The task was to find a crystal with a density of states near the Fermi level of 0.8 states/eV per atom, within 0.1 states/eV per atom, among 9 crystals that contain niobium. Calculations used PBEsol in SIESTA 5.4.2, one crystal after another.

Earlier calculations gave the volume per atom of each candidate. The table lists them.

```
candidate         volume per atom (Å³)
Nb2SiN (P4/mmm)                   13.7
Nb2CO (P-6m2)                     11.1
Nb3Cu (Cmmm)                      16.1
NbW2Si6 (C222)                    13.7
TaNb3C4 (Pm-3m)                   11.0
SrNbO3 (Imma)                     12.9
Zr2TiNbN2 (Amm2)                  14.3
Ti2Nb2CN3 (Cmmm)                  10.2
NbWCN (P3m1)                      10.6
```

The choice followed earlier results for crystals that contain niobium. In these, the density of states near the Fermi level was mostly higher where the volume per atom was larger.

First came Zr2TiNbN2. Its density of states near the Fermi level was 0.5 states/eV per atom.

The value fell short, so we moved to a larger volume per atom. Nb3Cu, at 16.1 Å³, gave 0.8 states/eV per atom.

This was the one. It met the target of 0.8 states/eV per atom, and the search ended after two runs.